### Identification of a crystal of prescribed ionisation energy among films that contain sulfur

Which of 14 films that contain sulfur has an ionisation energy of 6.257 eV, within 0.080 eV? The ionisation energy is calculated with PBE in VASP 6.6.1, one candidate at a time.

Earlier calculations have given the mean nearest-neighbour distance for every candidate. These values are collected below.

```
candidate        crystal structure                    film  mean nearest-neighbour distance (Å)
Y2Si2SO6(110)                    –  11 Å, S at the surface                               1.7751
Zn2CdS3(100)                Cmc2_1                  11.9 Å                               2.3486
Sb4Te3S3(010)                 C2/m                   4.1 Å                               2.5705
SiSnSO3(100)                     –   9 Å, S at the surface                               1.8982
Sr2SO(11-20)                  R-3m                   5.9 Å                               2.5909
Zn3Cd2S5(11-20)                R3m                   4.0 Å                               2.3319
Cd3TeSeS(010)                 Imm2                   4.4 Å                               2.5861
MgS(10-10)                  P6_3mc                  10.5 Å                               2.3776
NaSbSeS(11-20)                 R3m                   4.1 Å                               2.5551
MgZn4S5(11-20)                 R3m                   5.8 Å                               2.3073
AgBiS2(11-20)                 R-3m                   8.1 Å                               2.4785
BaSeS(010)                      Cc                   9.9 Å                               2.5608
In2SeS(100)                 Pmn2_1                   6.1 Å                               2.5079
Cd4HgS5(100)                 I-4m2                   4.2 Å                               2.4852
```

For films that contain sulfur, a lower ionisation energy has mostly been found together with a larger mean nearest-neighbour distance in earlier results, and candidates are chosen on this basis.

1. A first calculation is made for BaSeS(010), giving 4.369 eV.
2. Since the result is too low, a smaller mean nearest-neighbour distance is required. The candidate SiSnSO3(100) (1.8982 Å) gives 6.246 eV.

This is the crystal that was sought, and the search ends after two runs.